Using FLEUR and LDA, we sought the biaxial strain in the (0001) plane at which the minimum direct gap of GaBP2 (P3m1) comes to 0.66 eV, with a tolerance of 0.02 eV. Relaxation of the structures was done earlier with PBEsol. No setting other than 0, +1.2, +2.4 and +3.6 % can be run.

A first calculation at 0 % yields 1.00 eV. With the first run at an extreme setting and its value too high, the search can only continue to one side. +2.4 % gives 0.77 eV.

From a straight line through the last two runs, the estimate is +3.5 %. The run at +3.6 %, nearest to it, gives 0.66 eV. This lies close enough to the target of 0.66 eV, and the search is complete after three runs.

The table lists every run above in order.

```json
[
  {"strain (%)": 0, "minimum direct gap (eV)": 1.00},
  {"strain (%)": 2.4, "minimum direct gap (eV)": 0.77},
  {"strain (%)": 3.6, "minimum direct gap (eV)": 0.66}
]
```